Searching crystals of space group P4/mbm for a given density

The question is which of 10 crystals of space group P4/mbm has a density of 7.749 g/cm³, within 0.300 g/cm³. I calculated the density with PBE in GPAW, one candidate at a time. These are the candidates, along with their mean atomic mass, which is already known:

\begin{tabular}{lr}
\hline
candidate & mean atomic mass (u) \\
\hline
Zr3Si2 & 66.0 \\
Y2MgGe2 & 69.5 \\
Na2HCl & 20.6 \\
Rb2HCl & 51.8 \\
Li2HCl & 12.6 \\
Lu2InNi2 & 116.4 \\
K2HCl & 28.7 \\
Y2TiGe2 & 74.2 \\
Ga5Mo2 & 77.2 \\
Nb3Ga2 & 83.6 \\
\hline
\end{tabular}

Among crystals of space group P4/mbm, the earlier data show mean atomic mass and density mostly rising together: a higher mean atomic mass usually means a higher density. The choice of candidates follows that.

First up: K2HCl, with a density of 1.853 g/cm³. That's below the target. Next is Nb3Ga2, whose mean atomic mass is higher at 83.6 u, and it gives 8.186 g/cm³. Going by a straight line through the last two results, the target sits at roughly 79.8 u in mean atomic mass. Next is Ga5Mo2 (77.2 u), the closest match left, at 7.864 g/cm³. Ga5Mo2 comes out at 7.864 g/cm³, which is close enough to 7.749 g/cm³. The search took three runs.